We require the pressure that brings the change in volume per atom of BiSb3Te3Se3 (R3m) to -5.48 % (tolerance 0.60 %). Runs were made with VASP 6.6.1 at the r2SCAN+D3(BJ) level. The settings that can be calculated are 1.5, 3, 4.5 and 6 GPa. Values in between cannot be run.

The first run, at 1.5 GPa, gives -3.97 %.

Because the first setting was at the edge of the range and its value was too high, the remaining settings all lie in one direction. 3 GPa follows and returns -6.85 %.

The bracketing settings 1.5 GPa and 3 GPa are neighbours, and neither brings the result within tolerance of the target, which is -5.48 %. Of the two, 3 GPa is closer, at -6.85 %. A linear fit between them meets the target at approximately 2.3 GPa.